The question considered here is which biaxial strain in the (001) plane gives CsK3Cl4 (Pm-3m) a density of 2.25 g/cm³, to within 0.01 g/cm³. It is answered with PBE calculations carried out in CP2K 2026.2. The set of settings at which calculations were possible is limited to -1.6, -0.8, 0, +0.8 and +1.6 %.

The starting point is 0 %, for which the calculation returns 2.22 g/cm³. The value obtained so far is too low. Since stretching a crystal usually lowers its density, the next run uses −0.8 %, which gives 2.25 g/cm³. With this result inside the tolerance, the search is complete after two runs.